We sought the crystal among 11 crystals that contain gallium whose Debye temperature is 280 K, within 10 K. The Debye temperature was calculated for one candidate at a time with PET-OMat-S in UPET. Each candidate is listed below with its known mean atomic mass.

```
candidate       structure  mean atomic mass (u)
TaGaSi             P3_212                 92.92
NaGaS2              I-42d                 39.21
Al2Ga3InAs5P           Cm                 65.29
YGa3           Cu3Au type                 74.52
AlGaInAs3            Imm2                 72.72
Al2Ga2Sb3P           Cmm2                 73.71
Al5Ga2InAs2P6          P1                 45.30
Ce2GaSb4As           I4mm                113.99
V3Ga3N8                Pm                 33.86
ScAl2Ga2N5           C2/m                 30.84
Y2AlGa3N6              P1                 41.50
```

The search is guided by a trend seen in earlier results for crystals that contain gallium. In these, a higher mean atomic mass is mostly accompanied by a lower Debye temperature.

For the first candidate, Al2Ga3InAs5P, the Debye temperature came out as 328 K. With the result above the target, we turned to Al2Ga2Sb3P, whose mean atomic mass of 73.71 u is higher. It yielded 289 K. It is therefore the crystal that was looked for. The search required two runs.